Control of lattice parameter a in LaC2 (I4/mmm) by pressure

Using VASP at the PBEsol level, we search for the pressure at which LaC2 (I4/mmm) attains a lattice parameter a of 3.8227 Å, to within 0.0060 Å. No settings other than 0, 2.5, 5, 7.5 and 10 GPa were included in the calculations.

At 0 GPa, the first run returns 3.8907 Å. The present value is too high. Because pressure usually shortens the lattice parameters, the appropriate next setting is 2.5 GPa, and this yields 3.8543 Å. From a linear estimate through the last two points, the target should lie at roughly 4.7 GPa. At 5 GPa, the closest available setting, we obtain 3.8215 Å. Agreement with 3.8227 Å is thus achieved within the tolerance, concluding the search after three runs.